Which of 11 crystals that contain arsenic has a minimum direct gap of 1.323 eV, within 0.050 eV? The minimum direct gap is calculated with HSE03 in VASP, one candidate at a time. The crystal structures were relaxed beforehand with r2SCAN. For each candidate, the mean atomic mass is already available:

| candidate | structure | mean atomic mass (u) |
|---|---|---|
| Al2AsP | P-4m2 | 40 |
| B2SbAs | P-4m2 | 55 |
| Ga2AsP | P-4m2 | 61 |
| Al5As4P | Imm2 | 47 |
| Ga2InAs3 | Imm2 | 80 |
| BAs | zinc blende | 43 |
| AlGa2InAs4 | Cm | 73 |
| In2AsP | P-4m2 | 84 |
| TaRuAs | half-Heusler | 119 |
| Al2In3As5 | R3m | 77 |
| GaBAsP | Pmm2 | 47 |

Among crystals that contain arsenic, a higher mean atomic mass mostly goes with a smaller minimum direct gap, according to earlier results. The search uses this as a guide.

First comes Al2AsP, with a minimum direct gap of 1.978 eV.

The result is above the target. A crystal with a higher mean atomic mass is next, B2SbAs at 55 u, and it gives 1.319 eV.

That settles it: this is the crystal that was looked for.